At which biaxial strain in the (001) plane does Ga2AsP (P-4m2) have a volume per atom of 20.5 Å³? We accept a deviation of 0.1 Å³. The calculations use PBE+D3(BJ) in CP2K. Pick the setting from this list: -4.5, -3, -1.5 and 0 %. Other values cannot be run.

The search starts at 0 %, with a result of 21.7 Å³. With -1.5 % we get 21.3 Å³. We chose this setting because the last value was too high and stretching a crystal usually gives it more volume. A straight line through the last two points crosses the target near -4.5 %. The closest setting we can run is -4.5 %. It gives 20.5 Å³. This is within the tolerance, so the search ends.